**NiPdIr2Si4 (Pm): finding the share of Si replaced by Ge that gives the wanted lattice parameter c**

The question is at what share of Si replaced by Ge the lattice parameter c of NiPdIr2Si4 (Pm) reaches 5.978 Å, to within 0.006 Å. It is answered by calculations with PBEsol in VASP. We can run at 0, 25, 50, 75 and 100 % and at no other settings.

A first calculation at 50 % comes out at 6.019 Å.

The value is above the target. With only one point the direction is unknown, so we try 75 %, which gives 6.092 Å.

The last two runs, joined by a straight line, point to roughly 36 %. Running at 25 %, the nearest available, gives 5.990 Å.

The value moved towards the target without reaching it, so we go further, to 0 %, and get 5.974 Å.

Inside the tolerance, so no further runs are needed. Four runs in all.